## Screening crystals of space group R-3m that contain nitrogen by c-axis Drude plasma energy

We calculate the c-axis Drude plasma energy of 11 crystals of space group R-3m that contain nitrogen one by one with PBEsol in the unnamed code until one reaches 1.51 eV within 0.20 eV.

Earlier calculations give the volume per atom of each candidate, as the following table lists.

| candidate | volume per atom (Å³) |
|---|---|
| Al2PN | 11.82 |
| Hf3N2 | 13.61 |
| ScVN2 | 9.55 |
| Mg2Ni3N | 11.39 |
| Hf2CN | 11.84 |
| Sc3N2 | 13.93 |
| Hf2AlN | 15.49 |
| Lu3N2 | 16.15 |
| Ti2AlN | 12.98 |
| Y3N2 | 18.01 |
| YZrN2 | 12.85 |

Earlier results for crystals of space group R-3m that contain nitrogen show that those with a larger volume per atom mostly have a lower c-axis Drude plasma energy. This guides the choice of candidates.

We begin with Ti2AlN, which gives 3.71 eV.

The result is too high. A larger volume per atom points to Lu3N2, with 16.15 Å³, and the calculation gives 1.87 eV.

To bring the result down, we take a crystal with a larger volume per atom, namely Y3N2 at 18.01 Å³. Its result is 1.51 eV.

With this value within the tolerance, the search has found its crystal after three runs.